Biaxial strain in the (001) plane and the strain normal to the plane of Mg2Zn3O5 (Imm2)

The target is a strain normal to the plane of -1.518 % for Mg2Zn3O5 (Imm2), within 0.200 %. To find the biaxial strain in the (001) plane that gives it, runs with PBEsol in VASP 6.6.1 were made. At present, runs can be set up at -1, -0.5, +0.5 and +1 % only.

The first run, at -1 %, gives 1.489 %. It is known that a crystal that is stretched in a plane usually gets thinner across it. As the current value is too high, the next setting is -0.5 %, and it gives 0.753 %.

A straight line through the last two runs reaches the target at about +1.04 %. The nearest available setting is +1 %, which gives -1.555 %. That is close enough to -1.518 %, so the search stops after three runs.